The aim was to find, among 10 crystals of four elements, a crystal whose density of states at the Fermi level equals 0.15 states/eV per atom to within 0.01 states/eV per atom. Each candidate was calculated in turn using LDA in VASP.

Values of volume per atom for each candidate, taken from earlier calculations, are listed below.

\begin{tabular}{lr}
\hline
candidate & volume per atom (Å³) \\
\hline
Ca2TiNbSe6 (P-3m1) & 22.8 \\
ZrNbCN (P4/mmm) & 11.3 \\
Ti2Fe4SnC (P4/mmm) & 11.2 \\
La2MnAlO6 (P4/mmm) & 10.6 \\
Sr2TiNbSe6 (P-3m1) & 23.4 \\
AlGa2Sb4As (P-4m2) & 29.4 \\
Sr2HfNbO6 (I4/m) & 12.9 \\
La2AlRuO6 (P4/mmm) & 11.1 \\
CoNiCuPt (Pmmm) & 11.6 \\
TiNbPb2Se6 (P-3m1) & 23.3 \\
\hline
\end{tabular}

For crystals of four elements, previous calculations indicate that those with a larger volume per atom mostly have a lower density of states at the Fermi level, and the next candidate was chosen on this basis.

For the first candidate, Sr2HfNbO6, the calculation gave 0.23 states/eV per atom. Since the value was too high, Ca2TiNbSe6 was calculated next, its volume per atom of 22.8 Å³ being larger. The result was 0.22 states/eV per atom. The result lies above the target. The next candidate, Sr2TiNbSe6, has a larger volume per atom (23.4 Å³) and gave 0.19 states/eV per atom. With the result above the target, the search moved to AlGa2Sb4As, whose volume per atom is larger at 29.4 Å³, and obtained 0.15 states/eV per atom. As the value lies within the tolerance, this is the crystal sought, found after four runs.